Which of 14 crystals that contain silicon has a density of 4.243 g/cm³, within 0.300 g/cm³? I calculated the density with r2SCAN in the unnamed code, one candidate at a time.

Below, each candidate is listed with its known mean atomic mass.

```
candidate             mean atomic mass (u)
Ti4AlSiN2 (P-6m2)                       34
PdPtSi2 (P2_1/m)                        89
Pd3RuSi8 (Pm-3m)                        54
HfSiC2 (P6_3mc)                         58
LaIr2Si2 (I4/mmm)                      116
Si2GeSn (Pm)                            62
La2Si3N4O3 (P-42_1m)                    39
Si7Ge3 (Imm2)                           41
ZrPtRuSi2 (I-4m2)                       89
AlAgSiTe3Se (P1)                        89
TiTaSi (P3m1)                           86
CaCoNiSi2 (I-4m2)                       43
Nb2SiO (Imm2)                           57
LiHgSi12 (P6/mmm)                       39
```

I relied on a trend seen in earlier results for crystals that contain silicon: where the mean atomic mass is higher, the density is mostly higher as well.

1. My first calculation was for ZrPtRuSi2. The result is 9.469 g/cm³.
2. That is too high, so I turned next to a crystal with a lower mean atomic mass: La2Si3N4O3, whose mean atomic mass is 39 u. It gives 4.975 g/cm³.
3. The result lies above the target, so the next candidate was Ti4AlSiN2, with a lower mean atomic mass of 34 u. Its result is 4.505 g/cm³.

I stopped at Ti4AlSiN2, which gives 4.505 g/cm³ and so meets the target.